To find a crystal with a Debye temperature of 431.98 K (tolerance 20.00 K) among 11 crystals of three elements, we calculated candidates individually with PBEsol in the unnamed plane-wave code. As a starting point, the following table gives the volume per atom of each candidate from earlier calculations.

```
candidate	structure	volume per atom (Å³)
ScInN2	R-3m	11.8
LiInS2	I-42d	22.4
LiInTe2	R-3m	26.3
NbNiGe	P6_3mc	14.1
TaNb2Mo3	P4/mmm	16.3
Zr2VC3	P-3m1	11.3
NbV5Ni2	P-4m2	12.9
CdHgS2	Cm	25.0
Ti3Al2W	P4/mmm	15.8
NaMnP	P4/nmm	16.1
Al2RuMo5	P-4m2	14.7
```

Among crystals of three elements, a larger volume per atom has mostly gone with a lower Debye temperature in earlier results. The search was guided by this relation.

Starting with NaMnP, we obtain a Debye temperature of 396.38 K.

With the value below the target, we turned to Al2RuMo5, whose volume per atom is smaller at 14.7 Å³, giving 505.56 K.

Following the linear estimate of about 15.6 Å³ for the volume per atom, the next candidate was Ti3Al2W (15.8 Å³), which yields 416.07 K.

With this result within the tolerance, the crystal meets the target of 431.98 K, and no further candidates were examined.